At which biaxial strain in the (110) plane does the Fermi velocity of Ni3Si (Cu3Au type) come to 1.551 ×10⁵ m/s, within 0.004 ×10⁵ m/s? We settle this by calculations with LDA in VASP. Calculations are available only at the following settings: -2, -1, 0, +1 and +2 %.

A first calculation at 0 % yields 1.530 ×10⁵ m/s. This is too low, and from one run alone we cannot tell which way to go. A second run at -2 % gives 1.593 ×10⁵ m/s. From a linear estimate based on the last two runs, the target should be reached near -0.7 %. The closest setting we can use is -1 %, and it yields 1.549 ×10⁵ m/s. The result lies within the tolerance of the target value, so no further runs are needed.